### Finding the strain along [11-20] under uniaxial stress at which Si5Sn7 (P3m1) reaches a target density

At which strain along [11-20] under uniaxial stress does the density of Si5Sn7 (P3m1) reach 4.768 g/cm³, within 0.005 g/cm³? I answer this with PBEsol calculations in VASP. Available settings: -2.4, -1.2, 0, +1.2 and +2.4 %. Calculations at other settings are not possible.

Starting at 0 %, I get 4.808 g/cm³.

My current result is too high, and stretching a crystal usually lowers its density. I therefore chose +2.4 % and obtained 4.765 g/cm³.

This result lies within the tolerance of the target, and I stop after two runs.